## A search of crystals that contain gold for a specified density

Using SevenNet-l3i5 in SevenNet 0.13.0, the density is calculated for one candidate after another, in order to find which of 12 crystals that contain gold reaches 11.60 g/cm³ within 0.30 g/cm³. The mean atomic mass is known for every candidate and is given in the following table.

```
candidate	mean atomic mass (u)
LuAu (CsCl type)	185.97
AuPb4 (Fd-3m)	205.15
CuAu2 (P-3m1)	152.50
RbIn6Au4 (P-6m2)	142.02
In2AuPtGe2 (R-3m)	127.83
Au2O3 (Fdd2)	88.39
MnAu2 (I4/mmm)	149.63
InNiAu (P3m1)	123.49
LaAuO3 (cubic perovskite)	76.78
CuAu4 (R-3m)	170.29
Au3Bi2PS6 (P-3m1)	102.68
AuPt7 (Fm-3m)	195.32
```

Earlier results for crystals that contain gold show that those with a higher mean atomic mass mostly have a higher density. This guides the choice of candidates.

The search begins with Au3Bi2PS6. Its density is calculated to be 8.30 g/cm³.

Since the value is too low, a candidate with a higher mean atomic mass is chosen, namely RbIn6Au4 (142.02 u). The calculation gives 9.51 g/cm³.

To raise the result, the search moves to a higher mean atomic mass: CuAu4, with 170.29 u, gives 16.57 g/cm³.

The last two results suggest, by a linear estimate, a mean atomic mass of about 150.39 u. MnAu2 is closest among those left, at 149.63 u. It yields 14.58 g/cm³.

Since the required mean atomic mass should lie between 142.02 u and 149.63 u, as the results and the guiding rule indicate, and since no untried candidate has a mean atomic mass in that interval, the search closes without a result. The closest value found was RbIn6Au4's, 9.51 g/cm³.